We look for the share of P replaced by As at which CaHgP (P-62m) has a lattice parameter c of 4.18 Å. A result within 0.01 Å of this counts as a match. All runs use PBE in VASP 6.6.1. We cannot choose any setting we like here. The only ones we can run are 0, 33.3, 66.7 and 100 %.

Our first calculation is at 33.3 %, and the result is 4.21 Å.

This is too high. From one run alone we cannot tell which way to move, so a second run is made at 100 %. It gives 4.29 Å.

A linear estimate from the last two runs puts the target at about 8 %. The nearest setting we can use is 0 %, which gives 4.18 Å.

That result lies within the tolerance, and we can stop here. The search took three runs.